This search goes through 11 crystals that contain gallium one at a time, calculating the elastic constant C11 with SevenNet-l3i5 in SevenNet, until one reaches 257.6 GPa within 9.0 GPa. The formation energy of each candidate is already known from earlier calculations:

| candidate | structure | formation energy (eV/atom) |
|---|---|---|
| Ga2InSbAs2 | P3m1 | -0.2247 |
| GaHgSbTe | R3m | -0.1656 |
| LuGa3O6 | R3 | -2.2505 |
| Sc2AlGaO6 | P-6m2 | -2.9728 |
| GaCuO2 | P3m1 | -1.0357 |
| Al2GaF9 | P4/mmm | -3.2560 |
| Y2AlGaO6 | P-6m2 | -2.9619 |
| YGa2InO6 | R3 | -2.1399 |
| GaRu6Sn | P-6m2 | 0.1012 |
| Al3GaAg4O8 | R-3m | -1.7752 |
| ScAlGa2O6 | R3 | -2.5087 |

Among earlier results for crystals that contain gallium, those with a higher formation energy mostly have a lower elastic constant C11, which guides the choice here.

The first candidate is Sc2AlGaO6, with an elastic constant C11 of 287.5 GPa.

The result is above the target, so we moved to LuGa3O6, whose formation energy is higher at -2.2505 eV/atom. It gives 299.7 GPa.

LuGa3O6 does not follow the rule of thumb: its result lies further from the target, so the formation energy alone is not enough. We continued. Because the last result is too high, Al3GaAg4O8 is chosen next for its higher formation energy, -1.7752 eV/atom. It yields 256.6 GPa.

This meets the target of 257.6 GPa, so it is the crystal in question.